### Tuning the in-plane stress of Ca2Mg2OF6 (Pmmn) by biaxial strain in the (001) plane

The goal is an in-plane stress of -1.77 GPa for Ca2Mg2OF6 (Pmmn), within 0.30 GPa. We vary the biaxial strain in the (001) plane and calculate with PBEsol in VASP 6.6.1. Calculations are available only at -2, -1, +1 and +2 %.

A first run at +2 % yields 2.94 GPa. The value so far is too high. Since more stretching needs more tensile stress, the next run uses -1 %. It gives -1.66 GPa. The target is reached within the tolerance. In total, two runs were made.